Thickness of a film with (11-20) faces as a route to a target electron affinity in GaAlAs2 (R3m)

To find the thickness of a film with (11-20) faces that brings the electron affinity of GaAlAs2 (R3m) to 3.96 eV within 0.04 eV, runs with HSE06@PBE in GPAW are made at several settings. All structures had first been relaxed with PBEsol. Runs could be performed at 6, 10, 14 and 18 Å and at no other settings.

The first run, at 10 Å, gives 4.15 eV. A second run at 18 Å is needed, because the value is too high and one run does not reveal which way to move. It gives 3.98 eV. The result falls within the tolerance, which concluded the search.